We look for the strain along [100] under uniaxial stress at which the volume per atom of TiTaWMo (Pmmn) reaches 15.89 Å³ within 0.01 Å³, and answer this with PBEsol calculations in VASP. The available settings are -3, -1.5, 0, +1.5 and +3 %, and no others.

A first calculation at -1.5 % gives 15.92 Å³. So far the result is too high, and stretching a crystal usually gives it more volume. The search therefore continues with -3 % and obtains 15.85 Å³. The search ends without a match. Between -3 % and -1.5 % the results pass 15.89 Å³, but neither is close enough. The best of them is -1.5 %, which gives 15.92 Å³. Interpolating linearly between the two results gives roughly -2.1 % for the target.